We want to find the biaxial strain in the (100) plane at which Sr2Al2GaGe (Pmm2) has a density of 3.93 g/cm³, within 0.01 g/cm³. To find it, we use calculations with PET-OMat-S, carried out in UPET. Calculations are available only at the following settings: -0.75, 0, +0.75 and +1.5 %.

The search begins at 0 %, where the result is 3.89 g/cm³.

The value so far is too low. Since stretching a crystal usually lowers its density, the next setting should lie on the side this indicates, so we try −0.75 %. It gives 3.93 g/cm³.

The search therefore ends after two runs, since the result is within the tolerance.